Goal: the biaxial strain in the (0001) plane that brings the isotopically pure lattice thermal conductivity at 300 K of B (R-3m) to 166.33 W/(m K), within 1.00 W/(m K). Each run is a calculation with PET-OMat-S in UPET. For reference, the settings that can be run are -3, -2, -1 and 0 %. Values in between cannot be computed directly.

The first run, at 0 %, gives 152.83 W/(m K). The starting point was the extreme setting, and the value it produced was too low. Because no setting lies further out, the remaining candidates are all on one side. Running -1 % gives 158.77 W/(m K).

A straight line through the last two runs reaches the target at about -2.3 %. The nearest available setting is -2 %, which gives 166.66 W/(m K). The result is within the tolerance, so no further runs are needed. The search took three runs in total.

Below is the full list of these runs, in the order in which they were run.

```
strain (%)  lattice thermal conductivity at 300 K, single isotopes (W/(m K))
0                                                                     152.83
-1                                                                    158.77
-2                                                                    166.66
```